This entry follows a search through 11 germanium-doped crystals for a substitution energy of 1.765 eV, within 0.200 eV. Each candidate is calculated in turn with r2SCAN, using VASP.

Here is the change in volume per atom for each candidate, taken from earlier calculations.

<table>
<tr><th>candidate</th><th>crystal structure</th><th>defect</th><th>change in volume (%)</th></tr>
<tr><td>CaMg2Bi2</td><td>P-3m1</td><td>Ge-doped, cell of 30 atoms</td><td>-1.788</td></tr>
<tr><td>SrPd2As2</td><td>I4/mmm</td><td>Ge-doped, cell of 25 atoms</td><td>0.036</td></tr>
<tr><td>Nb2C</td><td>CdI2 type</td><td>Ge-doped, cell of 27 atoms</td><td>3.652</td></tr>
<tr><td>GaInTe2</td><td>R-3m</td><td>Ge-doped, cell of 28 atoms</td><td>0.411</td></tr>
<tr><td>KGa3</td><td>F222</td><td>Ge-doped, cell of 24 atoms</td><td>0.068</td></tr>
<tr><td>Hf2SiAs3</td><td>P-4m2</td><td>Ge-doped, cell of 24 atoms</td><td>-0.273</td></tr>
<tr><td>AlIn2SbAs2</td><td>P3m1</td><td>Ge-doped, cell of 24 atoms</td><td>0.838</td></tr>
<tr><td>Li3BN2</td><td>P4_2/mnm</td><td>Ge-doped, cell of 24 atoms</td><td>7.402</td></tr>
<tr><td>CuAsS</td><td>Pnma</td><td>Ge-doped, cell of 24 atoms</td><td>-0.187</td></tr>
<tr><td>Sc3AlN4</td><td>Cmmm</td><td>Ge-doped, cell of 32 atoms</td><td>5.190</td></tr>
<tr><td>AlCuS2</td><td>I-42d</td><td>Ge-doped, cell of 32 atoms</td><td>1.282</td></tr>
</table>

The choice is guided by earlier results for germanium-doped crystals, where the substitution energy is mostly higher when the change in volume per atom is larger.

1. Starting with Ge-doped Sc3AlN4, we get 8.029 eV.
2. The result is above the target, so the next candidate should have a smaller change in volume per atom. Ge-doped Hf2SiAs3, with -0.273 %, comes out at 0.324 eV.
3. Going by a linear estimate through the last two results, the target needs a change in volume per atom of about 0.749 %. Next is Ge-doped AlIn2SbAs2, closest at 0.838 %, which gives 1.476 eV.
4. A linear estimate from the last two results points to a change in volume per atom of about 1.117 %. The closest remaining candidate is Ge-doped AlCuS2, at 1.282 %, and it gives 3.322 eV.

After four runs, the search ends without a match. Going by the results so far and the rule behind the search, the crystal we want should have a change in volume per atom between 0.838 % and 1.282 %, but none of the untried candidates falls in that range. The nearest result was Ge-doped AlIn2SbAs2's, at 1.476 eV.